### Searching crystals of space group Amm2 for a desired net spin moment per atom

Using PBEsol in VASP, we went through 9 crystals of space group Amm2 one candidate at a time, looking for one with a net spin moment per atom of 0.50 μB, within 0.05 μB.

Each candidate's density of states near the Fermi level is already available from earlier calculations, and we list these values here.

| candidate | DOS within 0.2 eV of the Fermi level (states/eV per atom) |
|---|---|
| Mn3W3B4 | 0.6 |
| TaMnC2 | 0.5 |
| MnFeNi3Pd3 | 0.7 |
| Co3Ni2Rh | 0.9 |
| FeCo2NiB4 | 0.4 |
| Fe4CoNiPt2 | 1.0 |
| TiAlBi2O6 | 0.4 |
| Co3Pd2PtSi3 | 0.9 |
| Mn3Ga2Fe3 | 0.9 |

Among crystals of space group Amm2, a higher density of states near the Fermi level has mostly gone together with a larger net spin moment per atom in earlier results. This trend guides which candidate we try next.

For TiAlBi2O6, the first candidate, we obtain 0.05 μB. Being below the target, this calls for a candidate with a higher density of states near the Fermi level. Mn3W3B4, at 0.6 states/eV per atom, gives 0.48 μB. That result lies within the tolerance, which makes this crystal the one sought. The search took two runs in total.